# Which of the crystals of three elements has the wanted density

Task: among 15 crystals of three elements, identify one whose density is 5.18 g/cm³ to within 0.30 g/cm³. The density is obtained with PET-OMAD-S calculations in UPET 0.3.1, one crystal at a time.

The mean atomic mass, already known for each candidate, is listed below.

\begin{tabular}{lrr}
\hline
candidate & structure & mean atomic mass (u) \\
\hline
HfSi5Ge6 & P-4m2 & 62.9 \\
AlRu2W & Heusler & 103.2 \\
Sr2PI & R-3m & 83.3 \\
SrAu2Si2 & I4/mmm & 107.5 \\
Ta5WN6 & Cm & 97.7 \\
ZnCd5Te6 & P3m1 & 116.1 \\
VPO5 & C2/m & 23.1 \\
In2SbAs & R-3m & 106.6 \\
Ca2AsBr & R-3m & 58.7 \\
LiAlTe2 & I-42d & 72.3 \\
NbAlO4 & P2/c & 30.6 \\
ZrNiSn & half-Heusler & 89.5 \\
TaGaNi2 & Heusler & 92.0 \\
InAgSe2 & I-42d & 95.2 \\
LaFe4P12 & Im-3 & 43.2 \\
\hline
\end{tabular}

Among crystals of three elements, a higher mean atomic mass has mostly gone with a higher density in earlier results, and we use this to choose.

First, AlRu2W: 12.28 g/cm³. Too high. We therefore take LaFe4P12, whose mean atomic mass is lower (43.2 u), and obtain 5.23 g/cm³. The result agrees with the target of 5.18 g/cm³ within the tolerance, so this is the crystal sought.